Search over biaxial strain in the (100) plane for YBiSeO2 (Cmcm). Target mean nearest-neighbour distance: 2.478 Å within 0.001 Å. Each run is an r2SCAN calculation in the unnamed plane-wave code. The available settings are -1.2, 0, +1.2 and +2.4 %. No others can be run.

Run 1, at 0 %: 2.467 Å.

Stretching a crystal usually moves its atoms apart. The value so far is too low. So +1.2 % is tried next. It gives 2.472 Å.

The last two points on a straight line give about +2.6 % for the target. The run goes to +2.4 %, the nearest option, and gives 2.478 Å.

This is within the tolerance. The search ends here.